## Determination of the biaxial strain in the (001) plane required for a target minimum direct gap in SrCaF4 (P4/mmm)

The biaxial strain in the (001) plane at which the minimum direct gap of SrCaF4 (P4/mmm) reaches 9.20 eV, within 0.01 eV, was determined from HSE06 calculations performed with the unnamed code. The search is limited to the values -3, -2, -1 and 0 %, at which calculations can be performed.

The first calculation, performed at 0 %, yielded 9.00 eV. The first run was performed at an end of the range of settings and fell short of the target. The remaining candidates therefore lay on one side only, and the calculation was repeated with −1 %, giving 9.11 eV. A linear estimate from the previous two runs suggests −1.8 %. Accordingly, −2 % was chosen as the nearest available setting, yielding 9.20 eV. At −2 %, the value of 9.20 eV agrees with the target of 9.20 eV, so no further runs were needed beyond these three runs.

A complete list of the runs, given in the order of execution, is provided in the table below.

| strain (%) | minimum direct gap (eV) |
|---|---|
| 0 | 9.00 |
| −1 | 9.11 |
| −2 | 9.20 |